### Finding the strain along [110] under uniaxial stress that gives C (diamond) a chosen band gap

Our task is to find the strain along [110] under uniaxial stress at which C (diamond) has a band gap of 5.360 eV, within 0.006 eV. Calculations with G0W0@PBE, run in VASP, will answer it. The crystal structures used here had been relaxed beforehand with r2SCAN. The choice is restricted to -1.5, -1, -0.5 and 0 %, since these are the only settings at which a run can be made.

The first run, at 0 %, gives 5.400 eV. An extreme setting was used first, and it produced a value above what we want. The search can only go one way from there. The next run, with -0.5 %, gives 5.363 eV. The search is finished, since this value is close enough to 5.360 eV. It took two runs.